Which of 12 crystals that contain iron reaches a net spin moment per atom of 1.186 μB, within 0.060 μB? To answer this, I computed the net spin moment per atom of one candidate at a time with vdW-DF-cx in SIESTA 5.4.2. I took the crystal structures from earlier relaxations performed with PBEsol.

The following table gives the previously calculated density of states near the Fermi level for each candidate.

```
candidate    structure  DOS within 0.2 eV of the Fermi level (states/eV per atom)
GaFe2Au         P4/mmm                                                        0.8
Fe2Ni3PdPt2       Pmm2                                                        0.8
FeNiB             Ima2                                                        0.8
Fe6AuPt         P4/mmm                                                        1.0
Fe6AgPt         P4/mmm                                                        1.0
Fe2NiPt2          I4mm                                                        0.9
MnAlFe2        Heusler                                                        0.6
Fe6CuPt         P4/mmm                                                        1.2
Fe2Co2Ni          I4mm                                                        1.3
Fe2NiPt           R-3m                                                        0.9
Mn2FeNi3          Pmmm                                                        1.2
Al2FeIr        Heusler                                                        0.6
```

The choice of candidates was guided by earlier results for crystals that contain iron, in which a higher density of states near the Fermi level was mostly accompanied by a larger net spin moment per atom.

I began with Fe6AgPt and found a net spin moment per atom of 2.008 μB.

This is too high, so I turned to a crystal with a lower density of states near the Fermi level: Fe2Ni3PdPt2, whose density of states near the Fermi level is 0.8 states/eV per atom. It gave 1.165 μB.

With this result inside the tolerance, I identified this crystal as the one sought.